## Finding the biaxial strain in the (001) plane that gives ZnIn2O4 (spinel) a target density

This workflow looks for the biaxial strain in the (001) plane that brings the density of ZnIn2O4 (spinel) to 6.50 g/cm³, with a tolerance of 0.01 g/cm³. The calculations use MACE-MPA-0 in MACE. Runs are available only at the following settings: -1, -0.5, 0, +0.5 and +1 %.

The first run, at -0.5 %, gives 6.47 g/cm³.

Because stretching a crystal usually lowers its density, and the value so far is too low, the workflow moves to -1 %. This run gives 6.50 g/cm³.

With this result inside the tolerance, the workflow stops, having used two runs in total.